# Finding the strain along [001] under uniaxial stress that gives WMoO6 (Pmm2) a chosen volume per atom

The question is which strain along [001] under uniaxial stress brings the volume per atom of WMoO6 (Pmm2) to 14.722 Å³, within 0.010 Å³. Calculations with SevenNet-l3i5 in SevenNet 0.13.0 answer it. Runs are possible only at -0.75, 0, +0.75 and +1.5 %.

The first run, at +0.75 %, gives 14.650 Å³.
So far the result is too low. Since stretching a crystal usually gives it more volume, the next setting is +1.5 %. It gave 14.728 Å³.
The value falls inside the tolerance. The search took two runs in all.
For an exact 14.722 Å³, interpolation between runs suggests about +1.442 %.